At which biaxial strain in the (0001) plane does the volume per atom of HfAl2 (P6_3/mmc) come to 16.50 Å³, to within 0.04 Å³? This question is addressed through PBEsol calculations carried out in VASP 6.6.1. The runs are restricted to -1.6, -0.8, 0, +0.8 and +1.6 %, and no other settings are available.

The initial run was made at 0 % and produced 16.92 Å³. It is established that stretching a crystal usually gives it more volume. Given that the value so far is too high, the next setting to examine is -0.8 %, and its result is 16.72 Å³.

A linear estimate from the last two results places the target at about -1.68 %. The run was made at -1.6 %, the closest setting available, and yielded 16.52 Å³. The result is within the tolerance, so no further runs are required.